Task: among 17 crystals of space group P-3m1, find one with a mean nearest-neighbour distance of 2.53 Å to within 0.04 Å. Candidates are calculated one after another with PET-OMat-S in UPET 0.3.1. We already have the mean atomic mass for all candidates, listed here:

```
candidate,mean atomic mass (u)
Ho2SO2,78.8
Hf4In2BO,121.3
CuPdSn2,101.8
CdPb2Te3,151.6
Ti3Mo3C2N4,42.6
Cu2AuSn3,113.4
ZrMoN2,53.8
BaSrIn4Bi4,152.0
SrAl2Si2,39.6
AlGa2Co2,56.9
Hf3Nb3Al6C10,49.8
LaGa2N3,53.4
NiPd5,98.5
LiAg,57.4
Ge3Sn,84.1
MnCo2,57.6
LaCd2Ge2,101.8
```

Earlier results for crystals of space group P-3m1 show that those with a higher mean atomic mass mostly have a larger mean nearest-neighbour distance, which helps pick the next candidate.

1. Starting with BaSrIn4Bi4: 3.06 Å.
2. The last result is above the target, so the search moves to a lower mean atomic mass. Ge3Sn, with 84.1 u, gives 2.54 Å.

This one fits 2.53 Å within the tolerance, so the search ends here after two runs.